Search among crystals that contain niobium for a target minimum direct gap

Objective: a minimum direct gap of 0.8 eV ± 0.1 eV among 10 crystals that contain niobium. Method: SCAN in GPAW, one candidate per run. Prior to these calculations, all structures had been relaxed with PBE.

For guidance, the mean atomic mass of each candidate is known and tabulated here.

```
candidate           mean atomic mass (u)
NaLiTaNbO6 (R3)                       40
Li2TaNbO6 (Amm2)                      38
KNbO3 (Amm2)                          36
Li2NbBiO6 (R-3)                       41
NaNbO2 (P6_3/mmc)                     37
NaNbSe2 (P6_3/mmc)                    68
Li2NbBiO6 (Amm2)                      41
NaNbS2 (P6_3/mmc)                     45
KNbAg2S4 (I-42m)                      59
NaLiTaNbSe6 (R3)                      78
```

Earlier results for crystals that contain niobium show that those with a higher mean atomic mass mostly have a smaller minimum direct gap. This guides the choice of candidates.

The search begins with Li2TaNbO6, for which the result is 3.9 eV. Since the result is above target, NaNbSe2 is chosen for its higher mean atomic mass of 68 u. It gives 1.2 eV. Too high. Moving to a higher mean atomic mass, NaLiTaNbSe6 (78 u) is calculated and yields 0.8 eV. That matches the target of 0.8 eV, so this crystal is the one sought. The search is complete after three runs.